At which pressure does the lattice parameter a of ReMo3S8 (P-6m2) reach 3.13 Å? We allow a tolerance of 0.01 Å and find the answer with r2SCAN+D3(BJ)-ATM calculations in the unnamed plane-wave code. It helps to know from the start that runs are possible only at 0, 1.5, 3 and 6 GPa and at no setting in between.

As a starting point we choose 0 GPa, and the calculation gives 3.18 Å.
Let us use what we know from physics. The current value is too high, and pressure usually shortens the lattice parameters. That points us toward 1.5 GPa, and the calculation gives 3.17 Å.
The last two runs define a straight line, and that line reaches the target near 7.5 GPa. The closest setting on offer is 6 GPa. It gives 3.13 Å.
We have reached 3.13 Å within the tolerance, and the search ends here.

To keep track of the steps, all runs are collected here in the order they were carried out.

```
pressure (GPa)  a (Å)
0                3.18
1.5              3.17
6                3.13
```